Task: find the pressure at which SnS (zinc blende) has a shortest interatomic distance of 2.601 Å (tolerance 0.010 Å). Calculations are run with PBEsol in the unnamed plane-wave code. Calculations can be carried out at -2, -1, 0, 0.3, 0.7, 1.5, 3, 5, 7.5 and 10 GPa and at no other settings.

Starting at 1.5 GPa, a value of 2.743 Å is found. The value so far is too high. Since pressure usually brings the atoms closer together, the next setting was taken on the side this indicates: 7.5 GPa, which gave 2.631 Å. The last two runs, joined by a straight line, put the target near 9.11 GPa. At 10 GPa, the nearest available setting, 2.597 Å is obtained. This meets the target of 2.601 Å within the tolerance. No further runs were made.